# Exercise: searching crystals that contain sulfur for a wanted density of states near the Fermi level

This example searches among 8 crystals that contain sulfur. The goal is a density of states near the Fermi level of 0.142 states/eV per atom, within 0.010 states/eV per atom. Each run calculates one candidate with HSEsol in the unnamed plane-wave code. The table lists the mean nearest-neighbour distance for each candidate. These values come from earlier calculations.

| candidate | structure | mean nearest-neighbour distance (Å) |
|---|---|---|
| CdPbS2 | P4/mmm | 2.83 |
| NbS | NiAs type | 2.49 |
| Hf2S | P6_3/mmc | 2.60 |
| NiS | NiAs type | 2.33 |
| Zr2S | P6_3/mmc | 2.62 |
| CdSnS2 | P4/mmm | 2.78 |
| TaS | NiAs type | 2.49 |
| Ti2S | P6_3/mmc | 2.43 |

Earlier results for crystals that contain sulfur show that those with a larger mean nearest-neighbour distance mostly have a lower density of states near the Fermi level. We use this to choose the next candidate.

We start with NiS. The result is 0.472 states/eV per atom.

The value is above the target. The next candidate should have a larger mean nearest-neighbour distance. We take Zr2S, whose mean nearest-neighbour distance is 2.62 Å. The result is 0.301 states/eV per atom.

The result lies above the target. So we turn to CdSnS2, which has a larger mean nearest-neighbour distance of 2.78 Å. Its value is 0.139 states/eV per atom.

The search ends here, since this crystal is the one we looked for.